Screening crystals of space group Imm2 for a target volume per atom

The question here is which of 11 crystals of space group Imm2 has a volume per atom of 14.3 Å³, within 0.8 Å³. The volume per atom is calculated one candidate at a time with r2SCAN in VASP.

Each candidate's mean atomic mass, which is known beforehand, is given below.

| candidate | mean atomic mass (u) |
|---|---|
| Ga2InSb3 | 103 |
| Hf2GeC | 110 |
| Cs2Al2As2O7 | 45 |
| TiTa2W2C5 | 84 |
| ZnCd2Te2Se | 104 |
| Zr3HfNbC3N2 | 61 |
| Ga2InSb2As | 95 |
| SrTiGa2Pt2 | 111 |
| Ga2SbAs2P | 74 |
| Si3C2 | 22 |
| Cd3TeSeS | 96 |

The choice of candidates is guided by earlier results for crystals of space group Imm2, in which a higher mean atomic mass mostly came with a larger volume per atom.

For Ga2InSb2As, the first crystal calculated, the result is 28.7 Å³. The result lies above the target. We therefore move to a lower mean atomic mass and calculate Cs2Al2As2O7 (45 u), which yields 18.9 Å³. A straight line through the last two results places the target at a mean atomic mass of about 22 u. The closest remaining candidate is Si3C2 (22 u), which gives 11.9 Å³. The search ends here without a match. Based on the results so far and the rule that guided the search, the wanted crystal should have a mean atomic mass between 22 u and 45 u, but none of the untried candidates falls in that range. The closest result came from Si3C2, at 11.9 Å³.